This section searches 10 crystals of space group P-4m2 for a density of 5.64 g/cm³ within 0.07 g/cm³. Each candidate is calculated in turn with RPBE in GPAW.

Each candidate comes with a known mean atomic mass, collected in the table below.

| candidate | mean atomic mass (u) |
|---|---|
| NbAlO4 | 31 |
| Al2SbAs | 63 |
| Ga2SbAs | 84 |
| In2SbAs | 107 |
| Ga2AsP | 61 |
| Hg2TeSe | 152 |
| Al2AsP | 40 |
| Zn2SeS | 60 |
| CdHgS2 | 94 |
| B2SbAs | 55 |

Earlier results establish a rule that holds for crystals of space group P-4m2: the mean atomic mass and the density mostly rise together. This rule steers the search.

The first candidate is NbAlO4, and its density comes out as 4.93 g/cm³. To bring the result up, we take a crystal with a higher mean atomic mass, namely B2SbAs at 55 u. Its result is 5.54 g/cm³. A straight line through the last two results puts the target at a mean atomic mass of about 59 u. Of the remaining candidates, Zn2SeS comes closest, with 60 u, and gives 4.44 g/cm³. The rule of thumb fails for Zn2SeS, whose result moves away from the target. Other factors besides the mean atomic mass play a part. We continue with CdHgS2, whose mean atomic mass is higher at 94 u, because the last result is too low. This yields 5.68 g/cm³. The value lies within the tolerance, so this is the crystal in question and no further candidates need checking.